Finding a crystal with a chosen formation energy among crystals that contain magnesium

We have 10 crystals that contain magnesium. We want one with a formation energy of −0.7030 eV/atom, give or take 0.0600 eV/atom. Each candidate is calculated in turn, using PBE in CP2K.

The table below lists the mean nearest-neighbour distance for each candidate. These values come from earlier calculations.

| candidate | mean nearest-neighbour distance (Å) |
|---|---|
| MgSnN2 (R3m) | 2.077 |
| MgCdSn2Se4 (Cmmm) | 2.919 |
| LuYMgOs (F-43m) | 3.035 |
| MgZr4GeC2 (P-6m2) | 2.512 |
| MgZn3O4 (Cm) | 2.001 |
| Ba2MgF6 (P-3m1) | 2.393 |
| MgZn8SnO10 (P-4) | 2.029 |
| MgZn5O6 (C2) | 2.005 |
| MgZnAl4Te8 (F-43m) | 2.774 |
| MgCd2Te2Se (Cm) | 2.723 |

In earlier results for crystals that contain magnesium, mean nearest-neighbour distance and formation energy mostly rise together. So we pick candidates by their mean nearest-neighbour distance.

1. Our first calculation is for MgCdSn2Se4. It gives −0.5924 eV/atom.
2. Since the value exceeds the target, the next candidate should have a smaller mean nearest-neighbour distance. This is MgZnAl4Te8, at 2.774 Å, which yields −0.5147 eV/atom.
3. This is a setback. MgZnAl4Te8 took us away from the target, against the rule of thumb. The mean nearest-neighbour distance alone does not decide the result. We go on. Since the value exceeds the target, the next candidate should have a smaller mean nearest-neighbour distance. This is MgZr4GeC2, at 2.512 Å, which yields −0.6927 eV/atom.

That is our crystal. In total we made three runs.